Among 11 crystals of space group I-4m2, one with a minimum optical phonon frequency of 35.3 cm⁻¹, within 3.0 cm⁻¹, is sought. Candidates are calculated one at a time with PET-OMAD-S in UPET. Earlier calculations give the following values of bulk modulus for the candidates:

```
candidate	bulk modulus (GPa)
Zn2CdS3	69.77
AlIn4Sb5	43.26
Al2GaSbAs2	59.10
MgCd4SeS4	57.18
HfNiRuSi2	189.55
VWC	231.74
AlIn2SbAs2	51.41
SrCuPdGe2	80.08
Si2Ge2SnC	90.11
Al2InSbAs2	56.56
GaIn2N3	144.35
```

Earlier results for crystals of space group I-4m2 show that a higher bulk modulus mostly goes with a higher minimum optical phonon frequency. This guides the choice among the candidates.

For Al2InSbAs2, the first candidate, the minimum optical phonon frequency is 59.4 cm⁻¹. This is too high, so a crystal with a lower bulk modulus comes next: AlIn4Sb5, with 43.26 GPa. It gives 36.4 cm⁻¹. This crystal meets the target 35.3 cm⁻¹ within the tolerance and ends the search after two runs.